Finding a target mean nearest-neighbour distance among crystals of space group P3m1 that contain selenium

We search 12 crystals of space group P3m1 that contain selenium for a mean nearest-neighbour distance of 2.6960 Å within 0.0200 Å, running PBE in VASP on one candidate after another. The table below lists the known mean atomic mass of each candidate.

<table>
<tr><th>candidate</th><th>mean atomic mass (u)</th></tr>
<tr><td>Mg4TeSeS2</td><td>46.0</td></tr>
<tr><td>LiInTeSe</td><td>82.1</td></tr>
<tr><td>Zn5PbTe5Se</td><td>104.3</td></tr>
<tr><td>Ge8Sn4Te8Se3S</td><td>97.7</td></tr>
<tr><td>Cd5PbSe6</td><td>103.6</td></tr>
<tr><td>Fe3Se2S</td><td>59.6</td></tr>
<tr><td>BaZnSe2</td><td>90.2</td></tr>
<tr><td>Cd6SeS5</td><td>76.1</td></tr>
<tr><td>Cd3PbSeS3</td><td>89.9</td></tr>
<tr><td>Mg2PbSeS2</td><td>66.5</td></tr>
<tr><td>Cd4SeS3</td><td>78.1</td></tr>
<tr><td>Be3Cd3Se5S</td><td>65.9</td></tr>
</table>

Earlier results show a trend within crystals of space group P3m1 that contain selenium. A higher mean atomic mass mostly comes with a larger mean nearest-neighbour distance, which points to the next candidate. First, Cd6SeS5 yields 2.5769 Å. The value undershoots, so we select Cd3PbSeS3, whose mean atomic mass of 89.9 u is higher. This gives 2.6269 Å. That is too low, so the next candidate has a higher mean atomic mass: Cd5PbSe6, at 103.6 u. It gives 2.7072 Å. This crystal fits the target of 2.6960 Å, and the search stops here.